# Setting the transverse strain of Fe4Co3Pt (Cmmm) by strain along [010] under uniaxial stress

This search determines the strain along [010] under uniaxial stress that brings the transverse strain of Fe4Co3Pt (Cmmm) to -0.92 % (tolerance 0.09 %). Each run is a MACE-MPA-0 calculation in MACE 0.3.16. Runs are available only at -2, -1, +1 and +2 %.

A first calculation at +1 % yields -0.44 %. The last result is too high. Given that a crystal that is stretched in one direction usually shrinks across it, the search continues with +2 %. The result there is -0.89 %. This meets the target of -0.92 % within the allowed deviation. No further runs are needed.